This section follows a search among 11 point defects in crystals that contain silicon for a defect formation energy of 7.595 eV, within 0.200 eV, in which the candidates are calculated one at a time with PBEsol in the unnamed code. As a starting point, the following table lists the maximum shift of a host atom for each candidate, as known from earlier calculations.

| candidate | crystal structure | defect | max. shift of a host atom (Å) |
|---|---|---|---|
| Si3Ge3N8 | Cc | Ge vacancy (site 1 of 3), cell of 27 atoms | 0.969 |
| ThOsSi3 | I4mm | Os vacancy, cell of 24 atoms | 0.220 |
| SiGe2Sn | P3m1 | Si-on-Ge antisite (site 4 of 4), cell of 32 atoms | 0.044 |
| WMoSi2Ge2 | Amm2 | Mo vacancy, cell of 35 atoms | 0.194 |
| Ti3PtSi4 | Pm | Si vacancy (site 3 of 4), cell of 31 atoms | 0.193 |
| VSiC2 | P3m1 | C vacancy (site 4 of 6), cell of 47 atoms | 0.418 |
| Ti3NbSi3Ge | Pm | Si vacancy (site 2 of 3), cell of 31 atoms | 0.109 |
| ZrSi3Ge2N8 | Cc | Ge interstitial, cell of 29 atoms | 0.407 |
| BaPtSi3 | I4mm | Pt-on-Si antisite (5-fold site), cell of 25 atoms | 0.100 |
| UOs2Si2 | I4/mmm | Si vacancy, cell of 29 atoms | 0.504 |
| ThLaPt4Si4 | Cmmm | Si vacancy (site 2 of 2), cell of 29 atoms | 0.206 |

In earlier results for point defects in crystals that contain silicon, the maximum shift of a host atom and the defect formation energy have mostly risen together, so that a larger maximum shift of a host atom points to a higher defect formation energy. This serves as a guide for the search.

We begin with the Si vacancy in UOs2Si2, for which the calculation gives 3.863 eV.

As the last result is too low, we move to the Ge vacancy in Si3Ge3N8, whose maximum shift of a host atom is larger at 0.969 Å, and obtain 7.461 eV.

The value lies within the tolerance, so this is the crystal the search was meant to find.